For CoCu (WC type), which thickness of a film with (11-20) faces brings the mean nearest-neighbour distance to 2.3879 Å, within 0.0020 Å? Each trial is a PBE calculation in GPAW. The available settings are 3.7, 5, 6.2 and 7.5 Å. There are no runs at any other setting.

First run, at 7.5 Å: 2.3986 Å. Too high at an extreme setting means the search can only move one way. The next run uses 6.2 Å and returns 2.3954 Å. The last step helped but fell short, so 5 Å next. It gives 2.3889 Å. This lies within the tolerance of the target, and the search is done.